This search determines the biaxial strain in the (0001) plane that brings the volume per atom of Li2NbBiO6 (R3) to 11.817 Å³, within 0.030 Å³. Calculations use SevenNet-0 and are performed in SevenNet. Runs are available only at the following settings: -3, -2, -1 and 0 %.

The initial calculation at 0 % yields 12.390 Å³.

The current result is too high. It is known that stretching a crystal usually gives it more volume. Accordingly, -1 % is chosen next. Result: 12.202 Å³.

A straight line through the two most recent results crosses the target at approximately -3.0 %. Calculated at -3 %: 11.819 Å³.

This is within the tolerance, and the search ends.